# Adjustment of biaxial strain in the (001) plane to reach a target density in In2SiGeO7 (Cm)

For In2SiGeO7 (Cm), the biaxial strain in the (001) plane is sought at which the density equals 5.175 g/cm³ within a tolerance of 0.010 g/cm³. The density is calculated with PBE using VASP. Calculations are available only at -1.5, 0, +1.5 and +3 %.

Initially, a run is made at +3 %. It returns 5.029 g/cm³. Stretching a crystal usually lowers its density, as is known. As the value so far is too low, the search continues with +1.5 %, which produces 5.096 g/cm³. The last two results, joined by a straight line, point to about -0.3 %. The nearest available setting is used, at 0 %, and gives 5.168 g/cm³. The result meets the target of 5.175 g/cm³ within the tolerance, so the search stops after three runs.